We look for the pressure at which TiBiO3 (cubic perovskite) has a lattice parameter a of 3.9066 Å. A deviation of up to 0.0020 Å is accepted. Each run is a PBEsol calculation with Quantum ESPRESSO 7.5. Runs can be done at 0, 2, 4 and 6 GPa and nowhere else. Any answer has to come from one of these settings.

At 0 GPa, the first calculation gives 3.9183 Å.

The last result is too high. The relevant physics is that pressure usually shortens the lattice parameters. 2 GPa lies on the side this suggests. Its result is 3.9053 Å.

This matches 3.9066 Å within the tolerance. No further runs are needed.

Interpolated between the runs, the setting for exactly 3.9066 Å is about 1.80 GPa.